# Searching among crystals of space group R3 that contain oxygen for a given maximum zone-centre phonon frequency without LO shift

Among 12 crystals of space group R3 that contain oxygen, we look for one with a maximum zone-centre phonon frequency without LO shift of 614 cm⁻¹, within 6 cm⁻¹. The maximum zone-centre phonon frequency without LO shift is calculated with MACE-MPA-0 in MACE for one candidate after another.

Each candidate's mean atomic mass is already available. The table below collects these values.

| candidate | mean atomic mass (u) |
|---|---|
| Li2TaAsO6 | 36.57 |
| MgCdSn2O6 | 47.01 |
| Cd2SiSnO6 | 46.76 |
| Al3GaO6 | 24.67 |
| AlIn3O6 | 46.74 |
| MgCdGe2O6 | 37.80 |
| LiAgIr2O6 | 59.52 |
| TiIn3O6 | 48.83 |
| Ca2TiGeO6 | 29.66 |
| AlFeBi2O6 | 59.68 |
| TiMn3O6 | 30.87 |
| TiFe2BiO6 | 46.45 |

We let earlier results for crystals of space group R3 that contain oxygen guide the choice. In those, a higher mean atomic mass mostly came with a lower maximum zone-centre phonon frequency without LO shift. Starting with MgCdSn2O6, we obtain 601 cm⁻¹. We fall short of the target, so the next candidate is TiFe2BiO6, with a lower mean atomic mass of 46.45 u. Its result is 609 cm⁻¹. That is close enough to the target of 614 cm⁻¹, so this crystal is our answer.